Which of 13 crystals that contain tantalum has a formation energy of -1.62 eV/atom within 0.10 eV/atom? Candidates calculated in turn with PBEsol using VASP. Mean atomic mass is available for every candidate:

```
candidate   structure  mean atomic mass (u)
TaPt2SnTe8       P2/m                 142.6
Ta2NbW2C5        R-3m                  88.3
BaSrScTaO6      F-43m                  54.7
TaW2N3         I4/mmm                  98.4
TiTaVGe3         Imm2                  82.9
TaAlO4           P2_1                  45.3
PrTaTe         P4/nmm                 149.8
TaAlN          P4/nmm                  74.0
ZrTiTaN3         P3m1                  60.3
BaTaSbO6         P312                  59.6
Ta2W3CN4           Cm                  98.1
TaAlCo           Cmmm                  89.0
TaNbVC3          Imm2                  60.1
```

Previous results for crystals that contain tantalum: higher mean atomic mass, mostly higher formation energy. Used to order the candidates.

Start with TiTaVGe3: -0.15 eV/atom. Above target, so lower mean atomic mass next: TaAlO4, mean atomic mass 45.3 u, gives -2.95 eV/atom. Linear estimate puts the mean atomic mass at about 63.2 u, so ZrTiTaN3 (60.3 u) is next. It gives -1.66 eV/atom. This crystal fits. No further candidates checked.